Out of 9 crystals that contain cadmium, we want the one with a refractive index at 193 nm of 1.86 within 0.02. The refractive index at 193 nm comes from r2SCAN+rVV10 calculations in VASP 6.6.1, done candidate by candidate. The following table collects the band gap of the candidates from earlier calculations.

```
candidate                  band gap (eV)
NaCdF3 (cubic perovskite)          3.153
CdHg3S4 (Pm-3m)                    0.000
CdGeSe (P3m1)                      0.000
RbCdF3 (cubic perovskite)          3.858
CsCdF3 (cubic perovskite)          4.065
Cd3HgS4 (Pm-3m)                    0.000
KCdF3 (cubic perovskite)           3.729
CdS (rock salt)                    0.714
CdHgS2 (P4/mmm)                    0.000
```

Among crystals that contain cadmium, a larger band gap mostly goes with a higher refractive index at 193 nm, according to earlier results. This tells us where to look first.

1. We begin with CdHg3S4 and obtain 1.22.
2. To bring the value up we choose a larger band gap: CsCdF3 has 4.065 eV and gives 1.86.

The result lies within the tolerance, so this crystal is the one we wanted.